**Tuning the pressure of CdI2 (CdI2 type) by isotropic strain**

This search concerns CdI2 (CdI2 type): which isotropic strain gives a pressure of -0.23 GPa, within 0.10 GPa? Each run is a PBE+D3(BJ) calculation in the unnamed code. We can only run the calculations at -3, -2.5, -1.5, -0.5, +0.5, +1, +1.5, +2.5 and +3 %.

The search opens with a run at -0.5 %, which gives 0.30 GPa. Because compressing the lattice raises the pressure and the current value is too high, the next setting to try is +1.5 %. This yields -0.74 GPa. Following a straight line through the two latest results, the target should lie near +0.52 %. The run at +0.5 %, the nearest setting, gives -0.27 GPa. This is within the tolerance, so the search ends here.

The table below lists all runs described above, in the order in which they were made.

```
strain (%)  pressure (GPa)
-0.5                  0.30
1.5                  -0.74
0.5                  -0.27
```